For GaSe (P6_3/mmc), the number of layers is varied until the band gap is within 0.050 eV of 2.263 eV. All runs use HSE06@PBE in GPAW. Before the property calculations, each structure was relaxed with PBE+D3(BJ). No runs are provided outside the set 1, 2, 3 and 4 layers.

The search starts at 3 layers, which gives 1.968 eV. Since the result falls short of the target and one run cannot show the trend, 1 layer is tried next. Result: 2.838 eV. Target bracketed by 1 layer and 3 layers. Next run at 2 layers: 2.237 eV. With 2.237 eV at 2 layers, the target of 2.263 eV is met after three runs.